Using VASP with PBEsol, runs for CoCuAg (Imm2) at different values of pressure are made until the density comes within 0.020 g/cm³ of 9.981 g/cm³. Available settings for the runs: 0, 1.5, 3 and 6 GPa, and no others.

A first run is made at 0 GPa and gives 9.872 g/cm³.

Current result is too low, and pressure raises the density. That points to 1.5 GPa, which comes out at 9.967 g/cm³. Close enough to 9.981 g/cm³. Done after two runs.